### Search among crystals that contain oxygen for a target minimum direct gap

The target is a minimum direct gap of 1.80 eV, within 0.09 eV. The candidates are 11 crystals that contain oxygen. Each run uses PBEsol in GPAW 26.7.0 on one candidate. The table shows the mean nearest-neighbour distance for each candidate. These values were obtained in earlier calculations.

| candidate | structure | mean nearest-neighbour distance (Å) |
|---|---|---|
| BaPbO3 | Imma | 2.2696 |
| Nb2O5 | Pmm2 | 1.9072 |
| Ca2ZnO3 | P-6m2 | 2.2001 |
| NaHO | P2_1/m | 1.4195 |
| BaSrZrGeO6 | F-43m | 2.1175 |
| LuAlO3 | Imma | 1.9504 |
| Hf2TiSiO8 | I-4m2 | 1.7860 |
| HfSn3O8 | Cm | 1.9937 |
| Ba2SrTi3O9 | Cmmm | 2.1341 |
| Ta2ZnO6 | C2 | 1.8838 |
| Ca3TiO5 | I4/mcm | 2.0619 |

Within crystals that contain oxygen, the minimum direct gap is mostly smaller where the mean nearest-neighbour distance is larger. This rule from earlier results directs the search.

1. The search starts with Ca3TiO5. The result is 2.93 eV.
2. Too high a value calls for a larger mean nearest-neighbour distance. The next candidate is Ca2ZnO3, at 2.2001 Å. The result is 1.78 eV.

The tolerance is met. The search ends after two runs.